**A screen of films with (11-20) faces by electron affinity**

Calculations with HSE06, run in the unnamed code, are made one candidate at a time to find which of 11 films with (11-20) faces reaches an electron affinity of 4.720 eV, within 0.070 eV. The crystal structures had been relaxed with PBEsol before these calculations.

The table lists the band gap of each candidate, taken from earlier calculations.

| candidate | crystal structure | film | band gap (eV) |
|---|---|---|---|
| Y2ScGaN4(11-20) | R3m | 6.6 Å | 2.0 |
| Hg2TeSe(11-20) | P3m1 | 11.2 Å | 1.1 |
| La2MgHfSO5(11-20) | – | 11 Å, S at the surface | 4.2 |
| Si2Ge(11-20) | P3m1 | 7.8 Å, H-capped | 1.8 |
| AlGa2SbAs2(11-20) | P3m1 | 8.2 Å | 1.4 |
| LiCuBrCl(11-20) | P3m1 | 15.5 Å | 3.6 |
| Al2GaSb3(11-20) | P3m1 | 6.5 Å | 0.4 |
| GaSb(11-20) | wurtzite | 10.8 Å | 1.4 |
| MgGaInO4(11-20) | R3m | 8.4 Å | 3.3 |
| Al2SbP(11-20) | R3m | 10.3 Å | 0.9 |
| MgZn4Se4S(11-20) | R3m | 6.0 Å | 3.1 |

For films with (11-20) faces, earlier results suggest that the band gap and the electron affinity tend to move in opposite directions. Candidates with a larger band gap are therefore expected to have a smaller electron affinity.

First in line is Si2Ge(11-20), with a calculated value of 3.205 eV.

To bring the value up, the search moves to a smaller band gap. With 0.4 eV, Al2GaSb3(11-20) is chosen, and it gives 4.747 eV.

With this result, the search has found its crystal after two runs.